Selection from crystals of space group I4_1/amd by formation energy

The search covers 13 crystals of space group I4_1/amd, with a target formation energy of -1.670 eV/atom and a tolerance of 0.100 eV/atom. The formation energy of one candidate at a time is calculated with PBEsol in VASP. The table below gives the known mean atomic mass of each candidate.

| candidate | mean atomic mass (u) |
|---|---|
| Al2CoRu | 53 |
| Fe2AsO5 | 33 |
| Na2NiCl4 | 35 |
| CoPdSi4 | 46 |
| ZrTiO4 | 34 |
| HfTiSe4 | 90 |
| Fe2PO5 | 28 |
| AuCl | 116 |
| YInN2 | 58 |
| Fe2NO5 | 26 |
| ScAlN2 | 25 |
| Al2Cu | 39 |
| SiO2 | 20 |

Earlier results for crystals of space group I4_1/amd show that a higher mean atomic mass mostly comes with a higher formation energy. This trend guides the choice of candidates.

1. The search starts with CoPdSi4, which gives -0.459 eV/atom.
2. With the result too high, the search turns to a lower mean atomic mass. ScAlN2, with 25 u, gives -1.622 eV/atom.

ScAlN2 meets the target with -1.622 eV/atom, after two runs.